On the choice of biaxial strain in the (0001) plane that gives MgWN2 (P6_3/mmc) a desired band gap

This section follows a search for the biaxial strain in the (0001) plane that gives MgWN2 (P6_3/mmc) a band gap of 1.483 eV, within 0.030 eV, the band gap being calculated with mBJ in VASP. The crystal structures used here had been relaxed beforehand with HSE06. The search is confined to the settings -1, 0, +1 and +2 %, since these are the only ones at which a run can be made.

The first run, at 0 %, gives 1.318 eV. The value is below the target, and a single run leaves open which way to go. A further run is therefore made at +2 %, with the result 0.907 eV. Drawing a straight line through the last two points, one expects the target near -0.8 %. The run at -1 %, the nearest setting to this, yields 1.492 eV. With this value inside the tolerance, the search comes to an end.